The question is which of 16 crystals of space group Imm2 reaches a longitudinal speed of sound of 9.400 km/s, give or take 0.200 km/s. Each candidate gets its own PBE calculation in VASP 6.6.1.

From earlier calculations we already know the volume per atom for every candidate. The table lists them.

| candidate | volume per atom (Å³) |
|---|---|
| In5AsP4 | 27.036 |
| AlGa4Sb5 | 30.095 |
| YScInN3 | 13.144 |
| AlGaInP3 | 22.587 |
| TiSnP2N6 | 13.617 |
| BeCd2Se2S | 23.729 |
| Al2GaIn2Sb5 | 32.534 |
| Al3Ga2Sb4As | 28.806 |
| TiMoN2 | 9.886 |
| Ga2InAs2P | 24.544 |
| Ga2InP3 | 22.589 |
| Al3As2P | 22.597 |
| AlNiCu | 12.193 |
| GaIn2As2P | 26.465 |
| GaIn4As3P2 | 27.144 |
| ZnHg2Te3 | 34.237 |

Looking at earlier results for crystals of space group Imm2, we see that a larger volume per atom usually comes with a lower longitudinal speed of sound. That tells us where to look. Starting with BeCd2Se2S, the result is 4.154 km/s. Since the result is below the target, we pick TiMoN2 with its smaller volume per atom of 9.886 Å³. That gives 9.309 km/s. This crystal fits, and the search ends after two runs.